The aim is to find the share of Na replaced by Li at which the density of Na3Sb (P6_3/mmc) reaches 2.98 g/cm³, within 0.02 g/cm³. Calculations with PBEsol in VASP 6.6.1 are used to answer this. Calculations are available only at 0, 33.3, 50, 83.3 and 100 %, so the question can be answered only for these settings.

At 50 %, the initial calculation yields 2.83 g/cm³. The value is too low. Since one run alone does not indicate the direction, a second calculation follows at 0 %, yielding 2.73 g/cm³. Because the last change led away from the target, the next setting, 83.3 %, lies on the other side. It gives 2.99 g/cm³. This lies within the tolerance, and the search ends.